### Finding the pressure at which Si4Ge2Sn3C5 (Cm) reaches a target mean nearest-neighbour distance

Which pressure gives Si4Ge2Sn3C5 (Cm) a mean nearest-neighbour distance of 2.0373 Å? We accept results within 0.0010 Å. The calculations use GPAW 26.7.0 with PBE. We can only run the calculation at 0, 1.5, 3 and 4.5 GPa. No other settings are available.

We begin with 4.5 GPa and obtain 2.0333 Å. With the value too low, and knowing that pressure usually brings the atoms closer together, we choose 1.5 GPa. This run gives 2.0472 Å. We draw a straight line through the last two results. It meets the target near 3.6 GPa. We run at 3 GPa, the closest setting, and get 2.0396 Å. We end with the pair 3 GPa and 4.5 GPa. They are neighbours, and their results lie on either side of 2.0373 Å. Neither is within the tolerance. The closer one is 3 GPa, at 2.0396 Å. Along a straight line between the two results, the target would be reached at about 3.5 GPa.

Each run is shown below, in the order in which it was made.

| pressure (GPa) | mean nearest-neighbour distance (Å) |
|---|---|
| 4.5 | 2.0333 |
| 1.5 | 2.0472 |
| 3 | 2.0396 |